### Finding the share of Sn replaced by Al that gives SiSn (R-3m) a chosen lattice parameter a

At what share of Sn replaced by Al does the lattice parameter a of SiSn (R-3m) reach 4.1022 Å, within 0.0070 Å? We answer this with calculations using PET-MAD-S 1.6 in UPET. Only the following settings are available for runs: 0, 7.14, 12.5 and 25 %.

Starting at 25 %, we find 4.0452 Å. An initial calculation at the limit of the range gave a value below the target. Only settings in one direction are therefore left, and 12.5 % follows with 4.1063 Å.

This result is close enough to the target of 4.1022 Å, and we stop here after two runs. If we interpolate between the runs, we find that 4.1022 Å itself would be reached near 13.34 %.